Finding the biaxial strain in the (110) plane that gives SrRu2PbO6 (I-42m) a chosen strain normal to the plane

The aim is to find the biaxial strain in the (110) plane that brings the strain normal to the plane of SrRu2PbO6 (I-42m) to 2.404 % within 0.200 %. We calculate this with MACE-MPA-0 in MACE. We compute this quantity only at -2, -1, +1 and +2 %.

The first run, at +1 %, gives −1.113 %. With the current value too low, we turn to −1 %, because a crystal that is stretched in a plane usually gets thinner across it. This run yields 1.223 %. A straight line through the last two runs reaches the target at about −2.0 %. The nearest available setting, −2 %, gives 2.515 %. With this value inside the tolerance around the target of 2.404 %, the search concludes.